Among 15 films with (001) faces that contain silicon, we seek one with a work function of 4.381 eV, allowing a deviation of 0.040 eV. Each candidate is calculated separately with PBEsol, using Quantum ESPRESSO. Earlier calculations give the mean nearest-neighbour distance of each candidate, and these values are listed in the following table.

```
candidate      crystal structure                     film  mean nearest-neighbour distance (Å)
ScSi(001)                   Cmcm                    9.1 Å                               2.5596
NbV2Si6(001)                C222                    6.4 Å                               2.5018
HfSi2(001)                  Cmcm                    3.6 Å                               2.4935
PtSi(001)                   Pnma                    5.9 Å                               2.4033
LaNiSi2(001)                Cmcm                    6.1 Å                               2.5078
NiRuSi2(001)                P2_1                    9.1 Å                               2.3521
NbSi2(001)                I4/mmm                   12.3 Å                               2.5668
TiNiSi(001)                 Pnma                    3.5 Å                               2.3191
PdRuSi2(001)                P2_1                   14.2 Å                               2.4221
CoSi(001)                  P2_13                    6.6 Å                               2.2809
HfPdSi(001)                 Pnma                    3.8 Å                               2.4671
Ti4AlSi3(001)                  –  10 Å, Al at the surface                               2.4829
Si(001)                        –  10 Å, Si at the surface                               2.4205
WMo2Si6(001)                C222                    6.6 Å                               2.5179
MnSi(001)                  P2_13                    6.7 Å                               2.3243
```

The choice of candidates followed a trend seen in earlier results for films with (001) faces that contain silicon, where a larger mean nearest-neighbour distance mostly comes with a smaller work function.

For HfPdSi(001), the first crystal tried, the result is 3.666 eV. That result is too low, so the next candidate is a crystal with a smaller mean nearest-neighbour distance: CoSi(001), whose mean nearest-neighbour distance is 2.2809 Å. It gives 4.585 eV. A straight line through the last two results puts the target at a mean nearest-neighbour distance of about 2.3222 Å. Of the candidates left, MnSi(001) comes closest, with 2.3243 Å, and gives 4.391 eV. This crystal is the one that was looked for, and the search stopped here.